Searching tin-doped crystals that contain carbon for a target substitution energy

To find which of 11 tin-doped crystals that contain carbon reaches a substitution energy of 1.358 eV within 0.200 eV, the candidates are calculated one after another with VASP 6.6.1 at the r2SCAN level.

Previous calculations have established the distance to the site's neighbours for each candidate, and the table that follows gathers these results.

| candidate | crystal structure | defect | mean distance to neighbours (Å) |
|---|---|---|---|
| Ta2NbC3 | P-3m1 | Sn-doped, cell of 24 atoms | 2.27 |
| Nb2GaC | P6_3/mmc | Sn-doped, cell of 32 atoms | 3.02 |
| Cr2AlC | P6_3/mmc | Sn-doped, cell of 32 atoms | 2.77 |
| ZrTiCN | R3m | Sn-doped, cell of 28 atoms | 2.28 |
| Si4GeC2 | R3m | Sn-doped, cell of 42 atoms | 2.45 |
| Si3Ge3C2 | P3m1 | Sn-doped, cell of 32 atoms | 2.46 |
| Zr3NbC4 | R-3m | Sn-doped, cell of 32 atoms | 2.34 |
| V2AlC | P6_3/mmc | Sn-doped, cell of 32 atoms | 2.84 |
| Ti3CN2 | P-3m1 | Sn-doped, cell of 24 atoms | 2.16 |
| Zr2TaC2N | I4/mmm | Sn-doped, cell of 30 atoms | 2.32 |
| ScAl3C3 | P6_3/mmc | Sn-doped, cell of 42 atoms | 2.18 |

Earlier results for tin-doped crystals that contain carbon show that those with a larger distance to the site's neighbours mostly have a lower substitution energy, and this trend guided the choice of candidates.

1. Sn-doped ScAl3C3 is taken as the first candidate and yields 2.858 eV.
2. Because the last value is too high, Sn-doped Zr3NbC4 is chosen next for its larger distance to the site's neighbours of 2.34 Å, yielding 5.375 eV.
3. Contrary to the guiding rule, the result for Sn-doped Zr3NbC4 lies further from the target, so factors other than the distance to the site's neighbours also play a part. As the result exceeds the target, the search turns to a crystal with a larger distance to the site's neighbours, namely Sn-doped V2AlC (2.84 Å), and obtains 0.817 eV.
4. A straight line through the last two points indicates a distance to the site's neighbours of about 2.78 Å, and Sn-doped Cr2AlC, whose distance to the site's neighbours of 2.77 Å is the nearest among the rest, returns 1.299 eV.

The crystal thus satisfies the requirement, and the search concluded after four runs.